The aim is to determine the biaxial strain in the (001) plane for which LuNi2Si2 (I4/mmm) attains a density of states near the Fermi level of 0.67 states/eV per atom, within a tolerance of 0.01 states/eV per atom. The calculations are carried out in VASP with PBEsol. Calculations are available only at the following settings: -3, -2, -1 and 0 %.

The initial setting is 0 %, and the corresponding result is 0.60 states/eV per atom. At the extreme setting used first, the value was too low. This leaves only the settings on one side to be tried. The run at -1 % gives 0.63 states/eV per atom. From the last two runs, a linear estimate puts the target at about -2.3 %. Of the settings available, -2 % lies closest, and there the result is 0.68 states/eV per atom. This lies within the tolerance around the target of 0.67 states/eV per atom, and the search ends after three runs.